What strain along [010] under uniaxial stress brings GaIn5P6 (Pm) to the wanted band gap

The task is to find the strain along [010] under uniaxial stress at which GaIn5P6 (Pm) has a band gap of 0.661 eV, to within 0.010 eV. The band gap is calculated with PBE in CP2K. The crystal structures were relaxed beforehand with LDA. We are restricted to runs at -4.5, -3, -1.5 and 0 %.

The first run, at 0 %, gives 0.775 eV. Next comes −1.5 %, which gives 0.730 eV. It is chosen because the first run, made at the extreme setting, gave a value that was too high, so only settings on the opposite side are left to try. From a straight line through the two latest points, the target should be near −3.8 %. At −4.5 %, the nearest possible setting, we get 0.574 eV. A straight line through the last two runs reaches the target at about −2.8 %. The nearest available setting is −3 %, which gives 0.662 eV. Since this value lies within the tolerance, no further run is needed.

Here are all the runs in the sequence in which they were done.

| strain (%) | band gap (eV) |
|---|---|
| 0 | 0.775 |
| −1.5 | 0.730 |
| −4.5 | 0.574 |
| −3 | 0.662 |